**Value of biaxial strain in the (11-20) plane giving a required mean nearest-neighbour distance for TiNbVN3 (P3m1)**

Runs with CHGNet 0.3.0 in the chgnet package determine at which biaxial strain in the (11-20) plane the mean nearest-neighbour distance of TiNbVN3 (P3m1) comes to 2.120 Å, within 0.002 Å. The available settings are limited to -1.6, -0.8, 0, +0.8 and +1.6 %.

At +1.6 % the result is 2.140 Å. The value so far is too high. Since stretching a crystal usually moves its atoms apart, the next run uses +0.8 %, which gives 2.139 Å. Not far enough yet. A run further on, at −0.8 %, yields 2.120 Å. The result is within the tolerance, and the search stops.